At which strain along [100] under uniaxial stress does the mean nearest-neighbour distance of Nb2O5 (Cmmm) reach 1.9411 Å, within 0.0008 Å? We answer this with WC calculations in SIESTA 5.4.2. The accessible settings are restricted to -2.4, -1.2, 0, +1.2 and +2.4 %.

At 0 %, the result is 1.9369 Å. The value is too low. Since stretching a crystal usually moves its atoms apart, the next setting is +1.2 %, which gives 1.9408 Å. With this result within tolerance, the search for 1.9411 Å ends.